Which of 12 crystals of space group F-43m reaches a formation energy of −1.317 eV/atom, within 0.100 eV/atom, is settled by calculation. With LDA in SIESTA 5.4.2, the candidates are treated one at a time.

We begin from the mean nearest-neighbour distance of the candidates, available from earlier calculations and listed below.

| candidate | mean nearest-neighbour distance (Å) |
|---|---|
| BaSrScTaO6 | 2.15 |
| HfSiO4 | 1.67 |
| ZrSiO4 | 1.67 |
| CsRbW4N12 | 2.11 |
| Mg2GaPt | 2.73 |
| ZnSO4 | 1.54 |
| BaTiSnPbO6 | 2.13 |
| TiSiO4 | 1.65 |
| LiCdPtSn | 2.80 |
| HfAlIrRu | 2.68 |
| MgZnAl4S8 | 2.37 |
| Mg4SiSnO8 | 1.87 |

Within crystals of space group F-43m, earlier results show a larger mean nearest-neighbour distance mostly paired with a higher formation energy, and this is what guides the choice here.

For BaSrScTaO6, the first candidate, the calculation gives a formation energy of −3.728 eV/atom. This is too low, so the next candidate should have a larger mean nearest-neighbour distance: LiCdPtSn, with a mean nearest-neighbour distance of 2.80 Å. It gives −0.502 eV/atom. A straight line through the last two results puts the target at a mean nearest-neighbour distance of about 2.64 Å. Of the remaining candidates, HfAlIrRu comes nearest, at 2.68 Å, and it gives −0.981 eV/atom. This is too high, so the next candidate should have a smaller mean nearest-neighbour distance: MgZnAl4S8, with a mean nearest-neighbour distance of 2.37 Å. It gives −1.315 eV/atom. The result meets the target of −1.317 eV/atom within the tolerance, and this crystal is the one sought.